Identifying a crystal with a chosen bulk modulus among crystals that contain zinc

Which of 11 crystals that contain zinc has a bulk modulus of 60 GPa, within 1 GPa? We calculate the bulk modulus one candidate at a time with PBEsol in the unnamed code.

The table lists the volume per atom for every candidate, taken from previous calculations.

```
candidate             structure  volume per atom (Å³)
ZnCu2SiSe2S2                 C2                19.053
ZnAlAsS                     R3m                21.055
Zn5Te2Se2S                  R3m                23.866
CaMg2ZnCd2Se6                Cm                27.390
MgZnSeS                    P3m1                22.529
Mg2Zn4Te3S3                  Cm                24.738
MgZnGe2As4                  I-4                23.488
RbZnF3         cubic perovskite                13.840
Zn2SeS                    P-4m2                20.738
K2ZnCdP2                  P-6m2                25.596
MgZn2Cd3Te6                P31m                31.886
```

Guided by earlier results for crystals that contain zinc, in which the bulk modulus is mostly lower where the volume per atom is larger, the search proceeds accordingly.

We start with CaMg2ZnCd2Se6, which gives 47 GPa.

The value is too low. Next comes MgZnGe2As4, with a smaller volume per atom of 23.488 Å³, giving 62 GPa.

The last two results, joined by a straight line, point to a volume per atom of roughly 24.008 Å³. Zn5Te2Se2S, with 23.866 Å³, is nearest among those left and returns 59 GPa.

This is the crystal sought, and the search ends after three runs.